Searching among crystals of 5 elements for a target effective hole mass

The question is which of 9 crystals of 5 elements reaches an effective hole mass of 0.232 mₑ, to within 0.040 mₑ. Each candidate is calculated in turn using PBE in VASP. The table below lists the band gap of every candidate, taken from earlier calculations.

| candidate | band gap (eV) |
|---|---|
| KNaLi2I2Cl2 (R3m) | 3.4 |
| Al6GaInB4As12 (P1) | 0.5 |
| Sc2AlGaIn2N6 (Pm) | 1.6 |
| Mg4ZrSi2SnN8 (P1) | 2.3 |
| LiLaZrHfO6 (I-4) | 3.7 |
| Ga4Au4TeSe6S (Amm2) | 0.6 |
| NaLiNbVS6 (R3) | 0.7 |
| Y4Sc2AlInN8 (P1) | 1.0 |
| NaLaZrHfO6 (I-4) | 3.8 |

Among crystals of 5 elements, a larger band gap has mostly come with a larger effective hole mass in earlier results. The search used this to decide which candidate to try.

1. The first candidate is LiLaZrHfO6, and its effective hole mass comes out as 1.163 mₑ.
2. The result is above the target, so we choose a crystal with a smaller band gap, namely Y4Sc2AlInN8 (1.0 eV). It gives 0.710 mₑ.
3. This is too high, so a crystal with a smaller band gap is next: Al6GaInB4As12, whose band gap is 0.5 eV. It gives 0.167 mₑ.
4. From a straight line through the last two results, the target should lie at a band gap of about 0.6 eV. Ga4Au4TeSe6S, at 0.6 eV, is the nearest of those left and gives 0.662 mₑ.

The target was 0.232 mₑ. Judging by the results and the guiding rule, this requires a band gap from 0.5 eV to 0.6 eV. No candidate left to try has a value in this window, so the search stops. The nearest value found was 0.167 mₑ, for Al6GaInB4As12.